I am searching for the share of Pd replaced by Pt that brings the density of LaPd5 (P6/mmm) to 12.558 g/cm³, within 0.300 g/cm³. Each run is a PET-OMat-S calculation in UPET. I can only run the calculations at 0, 40, 60, 80 and 100 %.

First setting tried: 80 %. Result: 14.994 g/cm³. That is too high, and one run does not tell me which way to go, so I made a second run at 40 %. It gives 12.415 g/cm³. That matches 12.558 g/cm³ within tolerance. Done. Between the runs, an interpolation puts exactly 12.558 g/cm³ at about 42.2 %.